At what pressure does the volume per atom of ZrRu (CsCl type) reach 16.830 Å³, to within 0.070 Å³? We answer this with PET-OMAD-S calculations in UPET 0.3.1. Calculations are available only at 0, 5, 10 and 20 GPa, so the answer has to be one of these settings.

At 5 GPa, the starting point, the result is 16.410 Å³. 0 GPa is the next choice: the value is too low, and pressure lowers the volume per atom. It yields 16.841 Å³. This lies within the tolerance, so 16.830 Å³ counts as reached after two runs in total.